A crystal with a set elastic constant C11 among crystals of three elements

13 crystals of three elements are candidates. Target elastic constant C11: 206.14 GPa, within 6.00 GPa. Each is calculated in turn with CHGNet 0.3.0 in the chgnet package.

The mean nearest-neighbour distance of each candidate is known from earlier calculations.

```
candidate     structure  mean nearest-neighbour distance (Å)
InAlSb2            P3m1                                2.748
MgHgSe2           P-4m2                                2.637
LiGa2Ru         Heusler                                2.650
NaSbO3              R-3                                2.079
Bi2SO2           I4/mmm                                2.510
TaInO3              R32                                2.110
ScNiBi     half-Heusler                                2.713
Mg3CuO4           Pm-3m                                2.125
FeSbO4           I4_1md                                2.003
MnGaNi2         Heusler                                2.507
ZnCd3Se4          P-43m                                2.569
Li2SnO2           P-3m1                                2.099
Ga4As3N           P-43m                                2.211
```

The choice is guided by earlier results for crystals of three elements: where the mean nearest-neighbour distance is larger, the elastic constant C11 is mostly lower.

1. Beginning with MnGaNi2, the result is 122.90 GPa.
2. The value lies below the target, and a candidate with a smaller mean nearest-neighbour distance is taken: Mg3CuO4 (2.125 Å), which gives 208.54 GPa.

This is the crystal sought, found after two runs.